The aim was to find which of 16 films that contain boron had an electron affinity of 3.717 eV, within 0.100 eV. The electron affinity was calculated for one candidate at a time with r2SCAN in VASP. Before these calculations, the structures were relaxed with PBEsol.

For reference, the candidates' band gaps from earlier calculations were as follows.

```
candidate         crystal structure                    film  band gap (eV)
B3PN2(11-20)                   P3m1                   5.5 Å            1.4
B2PN(11-20)                     R3m                   8.7 Å            0.5
GaBSb2(11-20)                   R3m                   4.0 Å            1.1
InBP2(11-20)                    R3m                   7.3 Å            0.8
AlBN2(11-20)                   P3m1                  10.0 Å            3.0
B2AsN(010)                     C2/m                   6.6 Å            0.4
Al2B3SbN6(11-20)                  –  8 Å, Sb at the surface            3.0
AlBAs2(11-20)                   R3m                   9.2 Å            0.6
Al5B2N7(110)                      –  11 Å, B at the surface            1.7
VBS4(100)                       I-4                   5.0 Å            0.8
BN(11-20)                  wurtzite                   3.8 Å            2.7
BP(110)                 zinc blende                  19.2 Å            0.6
Al2BN3(10-10)                     –   8 Å, B at the surface            3.7
AlBAsN(11-20)                   R3m                   9.8 Å            1.0
AlB2PN2(100)                   Imm2                   5.3 Å            0.6
Ga2BSb2As(100)                 Imm2                   7.9 Å            0.2
```

Among films that contain boron, a larger band gap had mostly gone with a smaller electron affinity in earlier results. The search used this as a guide, within films that contain boron only.

The first candidate was Ga2BSb2As(100), with a calculated electron affinity of 4.332 eV.

Too high. A larger band gap was sought, and AlBAsN(11-20), at 1.0 eV, gave 3.825 eV.

The last two results, joined by a straight line, pointed to a band gap of about 1.2 eV. Among the remaining crystals, GaBSb2(11-20) was closest at 1.1 eV, giving 4.104 eV.

For GaBSb2(11-20), the value went the wrong way despite the rule of thumb. The band gap alone did not decide the outcome, and the search went on. Since the value exceeded the target, Al5B2N7(110) was chosen for its larger band gap of 1.7 eV. Its result was 4.974 eV.

Against expectation, Al5B2N7(110) moved the result away from the target, showing that the band gap did not account for everything. The search continued. Since the value exceeded the target, AlBN2(11-20) was chosen for its larger band gap of 3.0 eV. Its result was 2.169 eV.

Linear estimate of the band gap at the target: about 2.3 eV. Nearest remaining candidate: BN(11-20) (2.7 eV). Result: 3.763 eV.

With this result inside the tolerance, the crystal was identified and no further candidates were examined. The search used six runs.